Effect of share of Zn replaced by Mg on the density of Zn4SeS3 (Amm2), with a target value in view

Using MACE-MPA-0+D3(BJ) in MACE, I look for the share of Zn replaced by Mg at which Zn4SeS3 (Amm2) reaches a density of 3.331 g/cm³, within 0.080 g/cm³. Available settings: 0, 25, 50 and 75 %. Calculations at other settings are not possible.

At 0 %, the result is 4.464 g/cm³. My first run used the setting at one end of the range, and its result came out too high. That leaves only settings on one side, so I ran 50 % next, which gives 3.379 g/cm³. It matches the target of 3.331 g/cm³ within the tolerance. Search complete.